The aim is the biaxial strain in the (111) plane at which Cs2AgBiBr6 (Fm-3m) has a minimum direct gap of 2.10 eV, to within 0.01 eV. Calculations use PBEsol in VASP. Only the settings 0, +1, +2 and +3 % are available for calculation, and no values in between can be run.

At 0 %, the first calculation gives 2.22 eV. The search began at the limit of the available settings, and the result there was too high. With only one direction left open, the next run took +2 % and returned 2.15 eV. A straight line through the last two runs reaches the target at about +3.4 %. The nearest available setting, +3 %, gives 2.10 eV. That result is within the tolerance, and the search stops after three runs.